**A target band gap among crystals that contain germanium**

There are 13 candidates, all crystals that contain germanium. The goal is a band gap of 2.12 eV, with a tolerance of 0.10 eV. Calculations use PW91 in SIESTA, one crystal at a time. All crystal structures come from an earlier relaxation with r2SCAN. The mean atomic mass of all candidates is already at hand:

| candidate | mean atomic mass (u) |
|---|---|
| PdPt3Si2Ge2 (Pm) | 111.6 |
| GeSnO4 (Pc) | 42.6 |
| TiSiGe (Fdd2) | 49.5 |
| ZrGe3O8 (Cmmm) | 36.4 |
| SiGeSn2O8 (P1) | 38.8 |
| MoSiGe (Fdd2) | 65.6 |
| SiGe3O8 (Pmm2) | 31.2 |
| Si3Ge5 (Cm) | 55.9 |
| Ca3LaGe8 (P-4m2) | 70.0 |
| Si5Ge3 (Cm) | 44.8 |
| SiGe3O8 (Cmmm) | 31.2 |
| La2MgGeO6 (P4/mmm) | 47.1 |
| SiGe3 (Cm) | 61.5 |

The choice is guided by earlier results for crystals that contain germanium. There, a higher mean atomic mass usually means a smaller band gap.

TiSiGe is calculated first. It gives 0.00 eV. This undershoots. The search turns to SiGe3O8 (Pmm2), whose mean atomic mass is lower at 31.2 u. The result is 2.14 eV. This is the crystal that was looked for. The search took two runs.